### Searching crystals of three elements for a chosen band gap

We ask which of 10 crystals of three elements has a band gap of 1.98 eV, within 0.08 eV. The band gap is calculated with PBEsol in the unnamed code, one candidate at a time.

For each candidate, the table below lists the mean nearest-neighbour distance obtained in earlier calculations.

| candidate | structure | mean nearest-neighbour distance (Å) |
|---|---|---|
| AgGaS2 | P3m1 | 2.425 |
| ZrNi2Sn | P6_3/mmc | 2.597 |
| Sc4InN5 | C2/m | 2.208 |
| SrZn2O3 | Cmmm | 2.026 |
| NbMnB | Fmmm | 2.288 |
| KCrF3 | I4/mcm | 2.227 |
| ZrTi3O8 | P2/m | 1.968 |
| TiVSi4 | C2/m | 2.459 |
| ZrTiC2 | R-3m | 2.222 |
| Ca2GeO4 | I4/mmm | 1.979 |

Among crystals of three elements, a larger mean nearest-neighbour distance has mostly gone together with a smaller band gap in earlier results, and the search makes use of this. A first calculation on AgGaS2 yields 0.71 eV. Since the value is too low, we move to a crystal with a smaller mean nearest-neighbour distance, namely Sc4InN5 at 2.208 Å. Its result is 0.68 eV. Contrary to the expected tendency, Sc4InN5 lies further from the target. The mean nearest-neighbour distance alone does not decide the outcome, and we continue. As the value is too low, the next candidate should have a smaller mean nearest-neighbour distance. For ZrTi3O8, with 1.968 Å, the calculation gives 1.99 eV. The search thus ends with this crystal, which matches the target of 1.98 eV within the tolerance. In total it took three runs.